Which of 11 crystals of space group R3 that contain oxygen has a transverse speed of sound of 1.55 km/s, within 0.07 km/s? The transverse speed of sound is calculated for one candidate at a time, with SevenNet-0 in SevenNet 0.13.0.

For each candidate, the known mean atomic mass is shown in the table.

```
candidate   mean atomic mass (u)
MgZnGeSnO6                  37.7
TaNbAg2O6                   58.6
Ti2MnSnO6                   36.5
YGaIn2O6                    48.4
KNaBi2O6                    57.6
ScAlInBiO6                  49.2
ZnCdSiGeO6                  37.4
Sc2FeRuO6                   34.3
YScAlInO6                   37.2
Mg2GeSnO6                   33.6
MgZn3Cd2O6                  45.1
```

For crystals of space group R3 that contain oxygen, earlier results link the mean atomic mass and the transverse speed of sound. A higher mean atomic mass mostly means a lower transverse speed of sound. The choice of candidates follows this rule.

First, Sc2FeRuO6 is calculated. The result is 3.14 km/s. The value exceeds the target. KNaBi2O6, whose mean atomic mass is higher at 57.6 u, is calculated next. It gives 1.95 km/s. Since the value is too high, we move to a higher mean atomic mass. The candidate is TaNbAg2O6 (58.6 u), which gives 1.58 km/s. This crystal meets the target. The search took three runs.